Matching a target elastic constant C11 within crystals of space group P4/nmm

Problem: which of 9 crystals of space group P4/nmm has an elastic constant C11 of 223.94 GPa, within 6.00 GPa? The elastic constant C11 is calculated with SevenNet-l3i5 in SevenNet 0.13.0, one candidate at a time. The mean nearest-neighbour distance of each candidate is known from earlier calculations:

```
candidate,mean nearest-neighbour distance (Å)
LiZrSiAs,2.6389
MgAlSi,2.6665
ZnPbPF,2.5238
MgZn2SiO5,1.8202
Gd2BiN,2.5239
LiAlSi,2.6423
ZrAgSiAs,2.7423
CaZn2Ga2,2.6652
PdIrGe,2.4762
```

For crystals of space group P4/nmm, earlier results suggest that a larger mean nearest-neighbour distance mostly comes with a lower elastic constant C11. The candidates are picked with this in mind.

The search begins with CaZn2Ga2, which gives 74.15 GPa. The result lies below the target, so MgZn2SiO5, whose mean nearest-neighbour distance is smaller at 1.8202 Å, is tried. It gives 246.26 GPa. Too high. Next is PdIrGe, chosen for its larger mean nearest-neighbour distance of 2.4762 Å, and it gives 170.58 GPa. Based on the results so far and the search rule, the mean nearest-neighbour distance of the wanted crystal should lie between 1.8202 Å and 2.4762 Å. None of the untried candidates has a value there, so the search stops without a result. The closest value, 246.26 GPa, belongs to MgZn2SiO5.